The target is a lattice parameter a of 3.7403 Å for ZrSeS (single layer), with a tolerance of 0.0030 Å. The setting varied is share of Se replaced by Te, and each point is calculated with PBEsol in CP2K 2026.2. The accessible settings are limited to 0, 25, 50 and 75 %.

The search begins at 25 %, with a result of 3.7088 Å. The result falls short of the target. A run at 50 % shows which way to move, giving 3.7259 Å. A linear estimate from the last two points gives about 71 %. The closest setting available, 75 %, gives 3.7411 Å. This is within the tolerance, so the search ends after three runs.